I wanted to find the biaxial strain in the (001) plane at which CoIr3 (Cmmm) has a maximum atomic spin moment of 1.398 μB (tolerance 0.009 μB), so I ran SIESTA with PBE at several settings. The atomic positions and cells were taken from a prior PBEsol relaxation. I can't choose the setting freely. The runs can be done at 0, +0.75, +1.5 and +2.25 % and at no other values.

I started at +2.25 % and got 1.580 μB. The value from my first run was too high, and that run had used the last setting available in that direction. That left one side only, so I tried +1.5 % and got 1.522 μB.

A linear estimate from the two latest runs gives about -0.10 %. The nearest available setting is 0 %, and there the result was 1.400 μB. That falls within the tolerance, so I did not need further runs. It took three runs in all.